### Data for films with (110) faces that contain selenium: locating a given ionisation energy

The aim is to find which of 12 films with (110) faces that contain selenium has an ionisation energy of 5.67 eV, to within 0.06 eV. The ionisation energy is calculated with PBEsol in VASP, one candidate at a time.

Values of the band gap for all candidates, obtained in earlier calculations, are collected in the table below.

```
candidate          crystal structure                     film  band gap (eV)
Cd3TeSe2(110)                 Cmc2_1                    4.3 Å           2.20
Th5Si5Se4O16(110)                  –  13 Å, Se at the surface           1.60
GaCuSe2(110)                   I-42d                   17.7 Å           0.70
ScCuSe2(110)                   I-42d                    4.0 Å           1.76
AlAgSe2(110)                   I-42d                    4.2 Å           2.55
SrSe(110)                  rock salt                    6.6 Å           1.11
Hg5Se2S3(110)                      –  10 Å, Se at the surface           0.41
GeSe2(110)                     I-42d                    6.1 Å           1.43
AlCuSe2(110)                   I-42d                    3.9 Å           2.47
MgCdSe2(110)                   I-42d                    4.2 Å           2.44
LiInSe2(110)                   I-42d                    8.4 Å           1.85
Pb2TeSe(110)                  Pmc2_1                   15.9 Å           0.26
```

For films with (110) faces that contain selenium, previous results indicate that the band gap and the ionisation energy tend to rise together, a larger band gap mostly accompanying a higher ionisation energy. The next candidate is chosen with this in mind. The search starts with Cd3TeSe2(110), which gives 5.81 eV. Since the result exceeds the target, LiInSe2(110) is chosen next for its smaller band gap of 1.85 eV. Its value is 6.01 eV. The result for LiInSe2(110) moved away from the target, against the rule of thumb, so band gap is not all that counts. The search continues. Since the result exceeds the target, GeSe2(110) is chosen next for its smaller band gap of 1.43 eV. Its value is 5.71 eV. The search therefore ends here, after three runs, with this crystal as the answer.